The target is a minimum direct gap of 0.437 eV, within 0.100 eV. The candidates are 12 crystals that contain nitrogen. One candidate at a time is calculated with PBE in CP2K. These calculations start from structures relaxed with PBEsol.

The table gives the known mean atomic mass for every candidate.

| candidate | mean atomic mass (u) |
|---|---|
| CaLi4N2 (I4_1/amd) | 13.7 |
| AlGaIn2N4 (P3m1) | 47.8 |
| YGaN2 (P-3m1) | 46.7 |
| GaAlN2 (Pmn2_1) | 31.2 |
| Y3In2N5 (R-3m) | 56.6 |
| ScAlGa2N4 (P3m1) | 33.4 |
| Rb2Se2SN2O3 (Pm) | 43.7 |
| ScInN2 (P3m1) | 46.9 |
| GaInN2 (P3m1) | 53.1 |
| AlBN2 (Pmn2_1) | 16.5 |
| ScInN2 (Pm) | 46.9 |
| Zr3Si3N8 (Pm) | 33.6 |

Among crystals that contain nitrogen, a higher mean atomic mass mostly goes with a smaller minimum direct gap. This rule comes from earlier results. It is used to pick the next candidate. Candidate one is ScAlGa2N4. The calculated value is 2.643 eV. The target is lower. Hence GaInN2 is tried, whose mean atomic mass is higher at 53.1 u. Its value is 0.367 eV. This crystal is the one that was looked for.